The aim is to find the share of Si replaced by Ge at which the longitudinal speed of sound of Mg2Si (antifluorite) reaches 6.2 km/s, to within 0.1 km/s. Calculations with PBEsol in Quantum ESPRESSO are used for this. The choice of setting is confined to 0, 25, 50 and 75 %.

Starting at 25 % gives 7.0 km/s. As the value is too high and the direction is not yet known, the next run is at 50 %. It yields 6.6 km/s. Drawing a straight line through the last two results gives about 75 %, so the next run is at 75 %, the nearest setting. It gives 6.2 km/s. That is close enough to 6.2 km/s, and the search finishes here.